We searched 10 crystals that contain gallium for one with a formation energy of -1.196 eV/atom, to within 0.050 eV/atom. Candidates were calculated one after the other with PBE in the unnamed plane-wave code.

Earlier calculations give the mean nearest-neighbour distance of every candidate. These values are collected in the table below.

| candidate | structure | mean nearest-neighbour distance (Å) |
|---|---|---|
| Ti2Ga3 | P4/m | 2.661 |
| AlGaInBSb4 | Cm | 2.527 |
| Sc3Ga2InN6 | R3 | 2.033 |
| Al3Ga3CoNiPt2 | Pm | 2.480 |
| Ga3Ge2 | R-3m | 2.990 |
| Y3GaN4 | R-3m | 2.363 |
| Al2GaCo2Pt | Cmmm | 2.509 |
| ScAl2GaO6 | R3 | 1.927 |
| La3Mg3GaTl2 | P-6 | 3.083 |
| Ga4PN3 | P-43m | 2.057 |

Among crystals that contain gallium, a larger mean nearest-neighbour distance mostly goes with a higher formation energy, according to earlier results. This guides which candidate to try next.

For the first candidate, Ga3Ge2, the calculation yields a formation energy of 0.140 eV/atom. Since the result is too high, we moved to a smaller mean nearest-neighbour distance and calculated Y3GaN4 (2.363 Å), obtaining -1.200 eV/atom. That matches the target of -1.196 eV/atom, so this is the crystal sought, found after two runs.